**Which share of In replaced by Al gives In2O3 (R-3c) the wanted volume per atom**

At which share of In replaced by Al does the volume per atom of In2O3 (R-3c) reach 11.824 Å³, within 0.200 Å³? We answer this with SevenNet-l3i5 calculations in SevenNet. The search is limited to the settings 0, 25, 50, 75 and 100 %.

The first run, at 100 %, gives 8.751 Å³. Because the first run already sits at an extreme setting and its value is too low, the search can only move in one direction. The next run takes 75 % and yields 9.735 Å³. A straight line through the two latest results meets the target near 22 %, so the next run uses 25 % and returns 11.953 Å³. This value falls within the tolerance, and the search concludes.